**Cr2PdRuP4 (P-3m1): density as controlled by biaxial strain in the (0001) plane**

The question addressed here is what biaxial strain in the (0001) plane gives Cr2PdRuP4 (P-3m1) a density of 6.773 g/cm³, to within 0.020 g/cm³. Each step is a calculation with MACE-MPA-0, carried out in MACE. The available settings are limited to -2.4, -1.2, 0, +1.2 and +2.4 %.

Run 1 is at 0 % and gives 6.862 g/cm³.
The current value is too high, and stretching a crystal usually lowers its density. The search therefore continued with +2.4 %, which produced 6.690 g/cm³.
A straight line through the last two runs reaches the target at about +1.2 %. The nearest available setting is +1.2 %, which gives 6.777 g/cm³.
The value is accepted, being within the tolerance, and the search ends.